This search finds the biaxial strain in the (0001) plane that brings the volume per atom of Ta3NbV2N6 (P321) to 10.87 Å³, with a tolerance of 0.03 Å³. All runs were done with PBE in CP2K. Only the settings -1.6, -0.8, 0, +0.8 and +1.6 % can be used here, so any value in between has to be judged from these runs.

At 0 %, the result is 10.74 Å³.

The current value is too low, and stretching a crystal usually gives it more volume. This points to +0.8 % as the next setting. The run gives 10.88 Å³.

This falls inside the tolerance, so no further runs are needed. In total the search took two runs.